The aim was to find which of 10 crystals that contain tin had a Debye temperature of 270.4 K, within 10.0 K. The Debye temperature was calculated with PET-OMAD-S in UPET, one candidate at a time.

Before the search, the mean nearest-neighbour distance of each candidate was known from earlier calculations. The values were these.

| candidate | structure | mean nearest-neighbour distance (Å) |
|---|---|---|
| HfGeSnC | P3m1 | 2.258 |
| Si5Sn | Imm2 | 2.384 |
| Zn3SnTe4 | P4/mmm | 2.826 |
| TiSnS4 | Imma | 2.452 |
| LuAuSn | half-Heusler | 2.845 |
| Ge7Sn3Pb2 | Cm | 2.567 |
| YAgSn | P-62m | 2.909 |
| Si2SnN4 | P2_1/m | 1.774 |
| KSn2AsBr2 | P-6m2 | 3.060 |
| Si5SnC6 | Cm | 1.898 |

Since earlier results for crystals that contain tin had mostly paired a larger mean nearest-neighbour distance with a lower Debye temperature, this relation was used to pick the next candidate.

1. The search started with KSn2AsBr2, for which the result was 161.9 K.
2. A result that low called for a smaller mean nearest-neighbour distance. The next candidate, Zn3SnTe4, with a mean nearest-neighbour distance of 2.826 Å, gave 195.6 K.
3. Following a straight line through the two latest results, the target lay at a mean nearest-neighbour distance of about 2.307 Å. HfGeSnC, at 2.258 Å, was the nearest of those left and gave 278.7 K.

This was the crystal that had been looked for, and the search ended.